**Setting the density of Zr2N (rutile) by strain along [001] under uniaxial stress**

This section determines the strain along [001] under uniaxial stress at which Zr2N (rutile) has a density of 6.716 g/cm³, within 0.009 g/cm³, using r2SCAN in VASP 6.6.1. Calculations can only be run at 0, +1.2, +2.4 and +3.6 %.

The first run, at +3.6 %, gives 6.606 g/cm³. It is known that stretching a crystal usually lowers its density. As the current value is too low, the next setting is +2.4 %, and it gives 6.647 g/cm³. The last two runs, joined by a straight line, point to about +0.4 %. Taking the nearest setting, 0 %, gives 6.732 g/cm³. The target lies between the results at 0 % and +2.4 %, so the next run is at +1.2 %, between them. It gives 6.689 g/cm³. No setting reaches the target. The results for the neighbouring settings 0 % and +1.2 % lie on either side of 6.716 g/cm³, but neither is within the tolerance. Closest is 0 %, at 6.732 g/cm³. A straight line between the two results crosses 6.716 g/cm³ at about +0.4 %.